## Setting the density of LuGa2InO6 (R3) by adjusting the biaxial strain in the (0001) plane

The question here is at which biaxial strain in the (0001) plane the density of LuGa2InO6 (R3) reaches 7.597 g/cm³, to within 0.010 g/cm³. We answer it with PET-MAD-S 1.6 calculations in UPET 0.3.1. Only the settings -1.6, -0.8, 0, +0.8 and +1.6 % are available for runs.

The first run, at 0 %, gives 7.707 g/cm³. As stretching a crystal usually lowers its density, and the result so far is too high, +1.6 % is tried next. It yields 7.566 g/cm³. Between 0 % and +1.6 % the result crosses the target, so we run at +0.8 %, which sits between the two. This yields 7.635 g/cm³. Between the neighbouring settings +0.8 % and +1.6 % the result crosses 7.597 g/cm³, but neither run is within the tolerance, so no available setting will do. The closest result is 7.566 g/cm³, from +1.6 %. A linear estimate places the target at about +1.24 %.